Density of AgO (P4_2/mmc) as a function of biaxial strain in the (001) plane

Task: find the biaxial strain in the (001) plane at which AgO (P4_2/mmc) has a density of 7.321 g/cm³, within 0.010 g/cm³. The runs use PBEsol in VASP. We can run the calculation at -1.6, -0.8, 0, +0.8 and +1.6 % only.

At +1.6 %, the first run gives 7.104 g/cm³. At this point the value is too low. The next setting follows from a known fact: stretching a crystal usually lowers its density. So we take +0.8 %. This gives 7.159 g/cm³. From the last two runs, a straight line puts the target at about −1.56 %. The nearest setting is −1.6 %. There we get 7.324 g/cm³. That is close enough. The search took three runs.